Which isotropic strain gives AlNi (CsCl type) a shortest interatomic distance of 2.47 Å, within 0.01 Å? To find out, we ran PBE calculations in the unnamed code at several settings. The available settings for this search are -1.48, -0.59, 0 and +3.92 %, so the answer has to be taken from these alone.

We begin at 0 %, which yields 2.51 Å. With the value too high, the choice of the next setting follows from the fact that stretching the lattice lengthens the bonds. Accordingly, -0.59 % is tried next, and it yields 2.49 Å. From a straight line through the latest two values, the target falls at roughly -1.18 %. Running the nearest setting, -1.48 %, gives 2.47 Å. Since this matches the target of 2.47 Å within the tolerance, no further runs are needed.